### Selecting from crystals of four elements by effective electron mass

Among 12 crystals of four elements, we seek an effective electron mass of 0.43 mₑ, allowing a deviation of 0.02 mₑ. Calculations with r2SCAN in GPAW 26.7.0 proceed one candidate at a time. For each candidate, the minimum direct gap is already known from previous calculations. The table collects these values.

```
candidate     structure  minimum direct gap (eV)
Al2B3P2N3            Cm                    1.886
NaCNO               R3m                    5.181
HfSi2PbO8          Imm2                    2.052
NbPb2BiO6          Pmm2                    1.982
K2Hg3Ge2S8           C2                    2.438
KHf2BiO6           Pmm2                    3.896
ZrHf2GeO8          Cmmm                    3.031
Al3Ga3SbAs5          Cm                    0.960
GaInCdSe4          P222                    1.329
NaAsCO              R3m                    3.413
Hf3Si6Ge3N16         P1                    3.479
Sr2MgSn2O7      P-42_1m                    2.924
```

Among crystals of four elements, a larger minimum direct gap mostly goes with a larger effective electron mass, as earlier results show. The search uses this relation to choose its candidates.

A first calculation, for Hf3Si6Ge3N16, returns 0.50 mₑ. We are above the target and move to ZrHf2GeO8, whose minimum direct gap of 3.031 eV is smaller. This gives 0.74 mₑ. Here ZrHf2GeO8 departs from the expected trend and moves away from the target, so more than the minimum direct gap matters. The search continues. We are above the target and move to Al2B3P2N3, whose minimum direct gap of 1.886 eV is smaller. This gives 0.45 mₑ. The crystal therefore satisfies the condition, and the search stops here.